This entry documents a search among 9 crystals of space group P6mm for a maximum zone-centre phonon frequency without LO shift of 201.83 cm⁻¹ (tolerance 8.00 cm⁻¹), evaluating candidates individually with PET-OMat-S in UPET.

The table below lists, for each candidate, the bulk modulus obtained in earlier calculations.

| candidate | bulk modulus (GPa) |
|---|---|
| TiCo6Si3Ge3 | 184.16 |
| YTa3Mn3Ge6 | 125.08 |
| VCo6Si3Ge3 | 181.40 |
| ZrCo6SiGe5 | 173.32 |
| Sr2Zn5Ag5 | 58.23 |
| Ni2HgSn | 103.55 |
| YHf3Mn3Ge6 | 100.78 |
| YV3Mn3Ge6 | 135.79 |
| HfCo6SiGe5 | 176.86 |

Earlier results for crystals of space group P6mm show that those with a higher bulk modulus mostly have a higher maximum zone-centre phonon frequency without LO shift. This guides the choice of the next candidate.

Calculated first, YV3Mn3Ge6 has a maximum zone-centre phonon frequency without LO shift of 309.03 cm⁻¹. The value is above the target. Next comes a crystal with a lower bulk modulus: YHf3Mn3Ge6, at 100.78 GPa. Its result is 288.60 cm⁻¹. To bring the result down, a crystal with a lower bulk modulus is chosen, namely Sr2Zn5Ag5 at 58.23 GPa, and it yields 199.21 cm⁻¹. The result is close enough to 201.83 cm⁻¹, so this is the crystal that was looked for. The search took three runs.